I want to know at which biaxial strain in the (110) plane the mean nearest-neighbour distance of Ti2N (rutile) comes to 2.014 Å, within 0.002 Å. To find out, I run LDA calculations in VASP 6.6.1. The settings at which I am able to carry out runs are -3, -2, -1 and 0 %.

My first run is at 0 %. The result is 2.045 Å. My result is too high at this point. Since stretching a crystal usually moves its atoms apart, the next setting should be −2 %. It gives 2.015 Å. This result lies within the tolerance of the target value, so no further run is needed.